At which biaxial strain in the (0001) plane does the strain normal to the plane of Mo4Te3SeS4 (P3m1) reach 0.417 %, within 0.040 %? This section answers the question with rev-vdW-DF2 calculations in VASP 6.6.1. Calculations are available only at -1, -0.5, +0.5 and +1 %.

The search starts at +1 %, where the result is -0.400 %.

It is known that a crystal that is stretched in a plane usually gets thinner across it. Given a result that is too low, the search continued with +0.5 %, which gave -0.207 %.

A straight line through the previous two results crosses the target at about -1.12 %. Taking the nearest available setting, -1 %, yields 0.418 %.

The result is close enough to 0.417 % to lie within the tolerance, so the search stops here.